At which number of layers does the band gap of CdH2O2 (P-3m1) reach 2.89 eV, give or take 0.02 eV? Calculations with r2SCAN+D3(BJ) in VASP can answer that. Runs are possible at 1, 2, 3 and 4 layers, and at no other settings.

The search opens at 2 layers, with a result of 2.59 eV. That is too low, and a single run does not show which way to go, so the next run is at 1 layer. It gives 2.88 eV. With this result inside the tolerance, the search is complete after two runs.